**Finding the thickness of a film with (111) faces for a set electron affinity in CaF2 (fluorite)**

Runs with PBE in GPAW determine the thickness of a film with (111) faces at which CaF2 (fluorite) has an electron affinity of 1.419 eV, within 0.005 eV. Only the settings 6.4, 9.6, 12.7 and 15.9 Å are available for this search.

At 9.6 Å, the first calculation gives 1.446 eV. The value is too high, and a single run gives no direction, so the next run uses 15.9 Å. It yields 1.391 eV. The runs at 9.6 Å and 15.9 Å enclose the target. A run at 12.7 Å, between them, gives 1.416 eV. With this result inside the tolerance, the search concludes after three runs.

The table below lists every run described above, in the order of execution.

```json
[
  {"thickness (Å)": 9.6, "electron affinity (eV)": 1.446},
  {"thickness (Å)": 15.9, "electron affinity (eV)": 1.391},
  {"thickness (Å)": 12.7, "electron affinity (eV)": 1.416}
]
```